**NbMoSi2Ge2 (F222): setting the density by strain along [100] under uniaxial stress**

Using VASP 6.6.1 with r2SCAN, we look for the strain along [100] under uniaxial stress at which the density of NbMoSi2Ge2 (F222) comes to 7.317 g/cm³, to within 0.004 g/cm³. Runs are possible only at -2.25, -1.5, -0.75 and 0 %.

At −1.5 %, the first run gives 7.291 g/cm³. The value so far is too low. Since stretching a crystal usually lowers its density, the next run moves to −2.25 %, which gives 7.318 g/cm³. This falls within the tolerance, so the search for 7.317 g/cm³ ends with two runs. For exactly 7.317 g/cm³, interpolation gives about −2.222 %.